The aim here is to find the biaxial strain in the (0001) plane at which the mean nearest-neighbour distance of CdCu3SiSnO8 (R3m) reaches 1.8775 Å, to within 0.0009 Å. This was done with calculations using PET-OMat-S in UPET. Because the available runs cover just -3, -2, -1 and 0 %, the question can only be answered to the resolution of these settings.

A first run was made at 0 %, and the result is 1.8840 Å.

It is known that stretching a crystal usually moves its atoms apart. As the result up to this point was too high, this pointed towards -1 %, which gave 1.8796 Å.

Moving in the same direction but further, to -2 %, gives 1.8752 Å.

The search found no setting within the tolerance. The results for -2 % and -1 %, which are neighbours, lie on either side of the target of 1.8775 Å. Of these, -1 % is closer, with 1.8796 Å. By linear interpolation, the target would be reached at about -1.5 %.

All the calculations mentioned so far are collected in the table below, in chronological order.

```json
[
  {"strain (%)": 0, "mean nearest-neighbour distance (Å)": 1.8840},
  {"strain (%)": -1, "mean nearest-neighbour distance (Å)": 1.8796},
  {"strain (%)": -2, "mean nearest-neighbour distance (Å)": 1.8752}
]
```